## Reaching a target volume per atom in Ca4SnPbO8 (P2/m) by adjusting the biaxial strain in the (100) plane

We seek the biaxial strain in the (100) plane at which Ca4SnPbO8 (P2/m) has a volume per atom of 13.40 Å³, to within 0.04 Å³. The answer comes from r2SCAN calculations run in VASP 6.6.1. Calculations are available only at -3, -2, -1 and 0 %.

A first run at 0 % gives 13.52 Å³. Because stretching a crystal usually gives it more volume, the search can respond to a value that is too high in a definite way. It continues with -2 %. That run gives 13.13 Å³.

Drawing a straight line through the two latest points places the target near -0.6 %. The run is made at -1 %, the nearest available setting, and gives 13.32 Å³. The settings -1 % and 0 % are neighbours, and their results enclose the target of 13.40 Å³. Both fall outside the tolerance. Of the two, -1 % is closer, with 13.32 Å³. The target would be reached at about -0.6 % on a straight line between them.

All runs discussed so far are collected in the following table, in the order of their execution.

```
strain (%),volume per atom (Å³)
0,13.52
-2,13.13
-1,13.32
```